Finding a crystal with a set Debye temperature among crystals of three elements

One of 12 crystals of three elements is wanted whose Debye temperature is 208.90 K within 10.00 K. The Debye temperature comes from SOGGA runs in VASP 6.6.1, one crystal per run. Table: volume per atom of each candidate, from earlier calculations.

```json
[
  {"candidate": "Lu4SeS3 (Pm-3m)", "volume per atom (Å³)": 19.2},
  {"candidate": "Hg2SeS (Cm)", "volume per atom (Å³)": 26.9},
  {"candidate": "AgInTe2 (I-42d)", "volume per atom (Å³)": 32.6},
  {"candidate": "CaCuBi (half-Heusler)", "volume per atom (Å³)": 23.5},
  {"candidate": "CaCuBi (P6_3mc)", "volume per atom (Å³)": 22.7},
  {"candidate": "CuSi2P3 (Imm2)", "volume per atom (Å³)": 17.5},
  {"candidate": "LaLuO3 (P-6m2)", "volume per atom (Å³)": 19.5},
  {"candidate": "W2S5O (I4/mmm)", "volume per atom (Å³)": 22.5},
  {"candidate": "Ti2Co3Ir3 (R-3m)", "volume per atom (Å³)": 12.7},
  {"candidate": "LaScO3 (P-6m2)", "volume per atom (Å³)": 18.2},
  {"candidate": "GaAgSe2 (I-42d)", "volume per atom (Å³)": 24.0},
  {"candidate": "AgSi2P3 (Cm)", "volume per atom (Å³)": 18.9}
]
```

In earlier results for crystals of three elements, volumes per atom and Debye temperatures mostly move in opposite directions: a larger volume per atom, a lower Debye temperature. The selection follows this trend.

1. The calculation for AgInTe2, the first candidate, yields 161.47 K.
2. Too low, so next comes a crystal with a smaller volume per atom: Hg2SeS, at 26.9 Å³. It gives 150.55 K.
3. Hg2SeS gives a result further from the target than its volume per atom would suggest. The volume per atom is not all that counts, and the search goes on. Since that is too low, GaAgSe2, with a smaller volume per atom of 24.0 Å³, is next. Result: 202.39 K.

It meets the target 208.90 K, and the search ends with this crystal.